Which of these 9 crystals that contain gallium has a band gap of 1.93 eV, within 0.08 eV? We find out by running MS2 in GPAW on one candidate at a time. We know the formation energy of every candidate from earlier calculations. The table shows them.

```
candidate              formation energy (eV/atom)
Ga4C (P-43m)                                 0.53
GaCuS2 (P6_3/mmc)                           -0.37
GaInSb2 (P3m1)                              -0.08
TiGaAu (half-Heusler)                       -0.45
Ga3SbAs2 (I-4m2)                            -0.24
GaB3P4 (P-43m)                              -0.25
GaB3Sb2P2 (Cmm2)                             0.16
GaP (zinc blende)                           -0.41
GaAlP2 (R3m)                                -0.59
```

Here the formation energy helps us. For crystals that contain gallium, earlier results show that a higher formation energy mostly means a smaller band gap, so we pick candidates accordingly. We try TiGaAu first and find 0.64 eV. That lands too low. We choose GaAlP2, which has a lower formation energy of -0.59 eV/atom, and get 1.94 eV. That is the one we want, so we stop the search after two runs.